Here the aim is to find, among 8 films that contain silver, one with a surface energy of 1.62 J/m², within 0.02 J/m². The calculations use EAM in LAMMPS and cover one candidate at a time.

The following table collects known values. It lists the mean nearest-neighbour distance of each candidate, as found in earlier calculations.

```
candidate	crystal structure	film	mean nearest-neighbour distance (Å)
AgAuPt2(010)	C2/m	5.6 Å	2.634
Co3Ag(100)	I4/mmm	7.4 Å	2.558
AlCuAg(11-20)	R3m	4.3 Å	2.604
TaCo2Ag(110)	Heusler	6.4 Å	2.556
AgPb(110)	CsCl type	12.9 Å	3.042
TiAg3(111)	Cu3Au type	7.1 Å	2.861
CoAg(11-20)	R-3m	8.1 Å	2.569
CoCu3Ag(010)	Imm2	3.7 Å	2.536
```

Among films that contain silver, the mean nearest-neighbour distance and the surface energy mostly move in opposite directions. So a larger mean nearest-neighbour distance points to a lower surface energy. This guides the next choice.

AgPb(110) is the first candidate. Its surface energy is 0.55 J/m².

The result is too low. The next candidate is CoCu3Ag(010), with a smaller mean nearest-neighbour distance of 2.536 Å. It gives 1.61 J/m².

This meets the target of 1.62 J/m²: CoCu3Ag(010) gives 1.61 J/m². The search needed two runs.